**Crystals that contain antimony: selection by Debye temperature**

Question: which of 13 crystals that contain antimony has a Debye temperature of 227.90 K, within 6.00 K? The Debye temperature is calculated with PBE in GPAW 26.7.0, one candidate at a time. Candidates and their known mean atomic mass:

```
candidate    structure  mean atomic mass (u)
Fe3Sb       Cu3Au type                 72.32
In3Sb2P          I-4m2                103.16
Al2SbP            P3m1                 51.67
Al3SbAs2          P3m1                 58.76
K2LiSb            Cmcm                 51.72
K2Sn2SbAs         P3m1                 85.38
InSb          wurtzite                118.29
Al2BSb2As         P3m1                 63.87
InAlSb2            R3m                 96.33
AlGaIn2Sb4       P-4m2                101.67
Al2GaSb2As        P3m1                 73.69
Sr4Sb2O         I4/mmm                 87.14
GaAlSb2          P-4m2                 85.06
```

Among crystals that contain antimony, a higher mean atomic mass mostly goes with a lower Debye temperature, according to earlier results. The choice of the next candidate follows this trend. In3Sb2P is taken first. Result: 214.07 K. The value is below the target. The next candidate, InAlSb2, has a lower mean atomic mass (96.33 u) and gives 230.19 K. This is within the tolerance of the target, so this crystal is the one sought.